Which of 9 crystals that contain nitrogen has a band gap of 9.6 eV, within 0.3 eV? We calculate the band gap for one candidate at a time, with PBE0 in VASP. The atomic positions and cells had been relaxed with PBE+D3(BJ) before these runs.

The mean atomic mass is already known for every candidate. The table lists it.

| candidate | structure | mean atomic mass (u) |
|---|---|---|
| GaH4NF4 | I4/mcm | 16 |
| CaScH2N | P-6m2 | 20 |
| AlH4NF4 | I4/mcm | 12 |
| GaBPN | P-6m2 | 31 |
| Al2PN | R3m | 25 |
| AlB2PN2 | P-6m2 | 18 |
| ScH4NF4 | I4/mcm | 14 |
| InH4NF4 | I4/mcm | 21 |
| AlBAsN | P-6m2 | 32 |

We choose the next candidate with a rule from earlier results. For crystals that contain nitrogen, the band gap is mostly smaller when the mean atomic mass is higher.

Our first choice is Al2PN. The calculated band gap is 0.9 eV. The result is too low. A crystal with a lower mean atomic mass should help. We choose AlH4NF4, at 12 u, and get 9.6 eV. That is close enough. AlH4NF4 gives 9.6 eV, which matches the target of 9.6 eV.